We search for the strain along [001] under uniaxial stress that brings the Fermi velocity of MgIn (P4/mmm) to 12.77 ×10⁵ m/s. The tolerance is 0.01 ×10⁵ m/s. All runs use PBE in CP2K 2026.2. Runs are possible only at -1.5, -1, -0.5 and 0 %.

The search begins with a run at -1.5 %, which gives 12.88 ×10⁵ m/s.

The first run at an extreme setting gave a value that was too high. This leaves settings on one side only. We therefore try -0.5 %. The result is 12.77 ×10⁵ m/s. This falls within the tolerance of the target value, 12.77 ×10⁵ m/s. The search ends after two runs.